Which of 9 crystals of three elements has a Young's modulus of 214.65 GPa, give or take 6.00 GPa? To answer this, we calculate the Young's modulus of one candidate after another, using PBEsol in VASP.

Before starting, we gather the mean nearest-neighbour distance of each candidate from earlier calculations in the following table.

```
candidate         structure  mean nearest-neighbour distance (Å)
SrWO3      cubic perovskite                               2.1511
Pt2SiGe                P4mm                               2.4773
VNiAs          half-Heusler                               2.3994
SrSnTe2              P4/mmm                               3.2302
Ti2CuAg                P4mm                               2.6606
Na2AgSn               F-43m                               3.0439
BeAlNi2             Heusler                               2.3758
BaCdPt                P-6m2                               2.9635
Al5Sb3As2             I-4m2                               2.5623
```

For crystals of three elements, earlier results suggest that a larger mean nearest-neighbour distance mostly goes with a lower Young's modulus. This trend helps us decide which candidate to try next. The first candidate is Pt2SiGe, and the calculation gives 185.36 GPa. The result lies below the target. Following the rule of thumb, we pick a crystal whose mean nearest-neighbour distance is smaller, namely VNiAs (2.3994 Å), and obtain 115.48 GPa. The rule of thumb fails for VNiAs, whose result lies further from the target than before. The mean nearest-neighbour distance alone does not settle the matter, and we carry on. Because the value is below the target, we look for a smaller mean nearest-neighbour distance and take SrWO3 (2.1511 Å). Its result is 213.36 GPa. That makes this crystal the one sought, and no further candidates need to be checked.